Target band gap of AlB3N4 (Pmm2) and the pressure that yields it

Using Quantum ESPRESSO with PBE+D3(BJ), we locate the pressure at which AlB3N4 (Pmm2) reaches a band gap of 2.101 eV to within 0.010 eV. The available settings are limited to 0, 0.5, 1, 1.5 and 2 GPa.

At 0 GPa, the first calculation yields 2.302 eV. Because the first run already sits at the end of the available range and its result is too high, the search continues on the one remaining side with 1 GPa, which yields 2.166 eV. A linear estimate from the last two runs places the target near 1.48 GPa. We run the closest available setting, 1.5 GPa, and obtain 2.107 eV. This lies within the tolerance of the target, and the search ends here.